**The lattice parameter a of Na2O (antifluorite) as a function of share of O replaced by S: work so far**

Using PBE in VASP, we search for the share of O replaced by S that brings the lattice parameter a of Na2O (antifluorite) to 6.3263 Å, accepting any result within 0.0500 Å. The calculations can be done at 0, 25, 75 and 100 % and at no other settings.

A first run at 25 % yields 5.8649 Å. The value is below the target. With only one point we cannot yet see the direction, so the next run was at 75 %, giving 6.3455 Å. That meets the target of 6.3263 Å within the tolerance, which ends the search after two runs.